At which share of Sb replaced by As does the lattice parameter b of Al3GaSb3P (Amm2) come to 8.02 Å, within 0.03 Å? This is determined with PBE in VASP 6.6.1. Calculations are available only at 0, 33.3, 66.7 and 100 %.

A first run at 33.3 % gives 8.39 Å.

The value is too high. Since a single run gives no direction, a second run follows at 0 %, giving 8.55 Å.

Wrong direction, so we turn to 100 %, on the other side, which gives 8.03 Å.

This is within tolerance of the target, and the search ends.